A wanted Young's modulus among crystals that contain iridium

The search is among 8 crystals that contain iridium. The target is a Young's modulus of 211 GPa, within 6 GPa. Calculations are made singly, with SevenNet-l3i5 in SevenNet 0.13.0.

Earlier calculations give the following values of volume per atom for the candidates.

\begin{tabular}{lr}
\hline
candidate & volume per atom (Å³) \\
\hline
Ni6Ir2Si3Ge (Pm) & 12.229 \\
CoIrSi4 (R-3m) & 14.078 \\
IrWO4 (Cmmm) & 11.636 \\
Ir6GePb (P-6m2) & 15.641 \\
Pd3IrSi4 (Pm) & 15.052 \\
Ga2Ir (P4/mmm) & 17.631 \\
PtRhIr2 (I4/mmm) & 14.767 \\
NbIr2MoSi2 (Pmc2\_1) & 14.811 \\
\hline
\end{tabular}

Earlier results are available for crystals that contain iridium. They show that those with a larger volume per atom mostly have a lower Young's modulus, and the candidates are chosen accordingly.

1. The search begins with Ir6GePb. It gives 51 GPa.
2. This is too low. So a crystal with a smaller volume per atom is taken next: IrWO4, with 11.636 Å³. It gives 208 GPa.

This crystal is accordingly the one looked for, and no further crystals are examined.